**Searching crystals that contain oxygen for a given minimum direct gap**

Among 13 crystals that contain oxygen I want to find one with a minimum direct gap of 1.53 eV, within 0.07 eV. The minimum direct gap is computed with HSE03 in VASP for one candidate after another. For the structures I relied on a prior relaxation with r2SCAN, a separate method from the one behind these numbers.

What I have to start with is the mean atomic mass of each candidate, listed below.

| candidate | mean atomic mass (u) |
|---|---|
| Hf2SiGeO8 (Imm2) | 48.8 |
| SrTi2PbO6 (P4/mmm) | 48.7 |
| CaTiO3 (cubic perovskite) | 27.2 |
| Na3In2CoO6 (C2/m) | 37.8 |
| LaNbO4 (P-4m2) | 49.3 |
| HfTiSn2O6 (Amm2) | 56.0 |
| ZrMnO3 (R-3) | 38.8 |
| TiO2 (P4_2/nmc) | 26.6 |
| Cu2PbO2 (C2/c) | 73.3 |
| Mg3WO6 (R-3) | 35.3 |
| Si2CO6 (C2) | 18.2 |
| Hf2SiSnO8 (Cmm2) | 52.6 |
| HfTi3O8 (C2/m) | 37.5 |

Earlier results tell me that, for crystals that contain oxygen, the minimum direct gap mostly goes down when the mean atomic mass goes up. This guides which candidate I try next. I start with Hf2SiGeO8, whose minimum direct gap comes out at 4.02 eV. That is too high, so I turn to a crystal with a higher mean atomic mass: Cu2PbO2, at 73.3 u. It gives 1.54 eV. That is within the tolerance, so this is the crystal I was looking for.